Finding the biaxial strain in the (001) plane at which In2Ag8AuSb (Amm2) attains a chosen in-plane stress

The aim here is to find at which biaxial strain in the (001) plane the in-plane stress of In2Ag8AuSb (Amm2) comes to 0.6 GPa, within 0.1 GPa. I answer this with PBE calculations in VASP. Calculations can be carried out only at the following settings: -1.6, -0.8, +0.8 and +1.6 %.

My first run used -1.6 % and gave a value of -1.5 GPa. It is known that more stretching needs more tensile stress. As my value so far was too low, I moved to -0.8 %, where the calculation gave -0.7 GPa.

From a linear estimate through the last two points, the target should lie at roughly +0.50 %. I chose +0.8 % as the nearest available setting, which gave 0.6 GPa. With this value inside the tolerance, I stopped the search after three runs in total.